Using PBEsol in the unnamed plane-wave code, the phonon-limited resistivity at 300 K is calculated candidate by candidate until one of the 13 crystals of space group F-43m comes within 2.0 μΩ cm of 15.7 μΩ cm. The table below lists the Drude plasma energy of each candidate, taken from earlier calculations.

```
candidate  Drude plasma energy (eV)
NbVMo2                         7.72
TaWMo2                         7.10
InCu4Sn                        6.21
TiTaIrMo                       4.01
TiTaRuW                        5.41
Cu4AgSn                        6.71
AlCu2Ru                        4.74
TiAlIrW                        4.92
InCu4Ag                        6.95
ZrZnNi4                        2.76
TiAlCuRh                       3.77
ZrNi4Sn                        2.40
TiAlCuW                        2.53
```

Guided by earlier results for crystals of space group F-43m, the search assumes that a higher Drude plasma energy mostly means a lower phonon-limited resistivity at 300 K.

A first calculation for NbVMo2 yields a phonon-limited resistivity at 300 K of 5.6 μΩ cm.

Too low. The search turns to InCu4Ag, whose Drude plasma energy of 6.95 eV is lower, and finds 7.9 μΩ cm.

A straight line through the last two results puts the target at a Drude plasma energy of about 4.34 eV. Of the remaining candidates, TiTaIrMo comes nearest (4.01 eV), and it gives 10.4 μΩ cm.

Since the value is below the target, a candidate with a lower Drude plasma energy is chosen: TiAlCuRh, at 3.77 eV. Its result is 52.7 μΩ cm.

Outcome of the search: no match. From the guiding rule and the results so far, the Drude plasma energy sought is between 3.77 eV and 4.01 eV. Among the candidates that remain untried, none has a value in this range. Of all the computed crystals, TiTaIrMo came closest, at 10.4 μΩ cm.